A search was made for the pressure that brought the lattice parameter c of Si5SnC6 (C2) to 6.22 Å, within 0.01 Å, using calculations with r2SCAN in VASP. Only the settings 0, 5, 10, 15 and 20 GPa were accessible to the calculations.

A first calculation was carried out at 0 GPa and gave 6.32 Å. The current value was too high, and because pressure usually shortens the lattice parameters, the search turned to the side this implied. At 5 GPa the result was 6.27 Å.

Drawing a straight line through the two most recent results gave an estimate of about 10.0 GPa. At 10 GPa, the nearest setting available, the value was 6.22 Å. As this was within the tolerance, the search stopped at that point.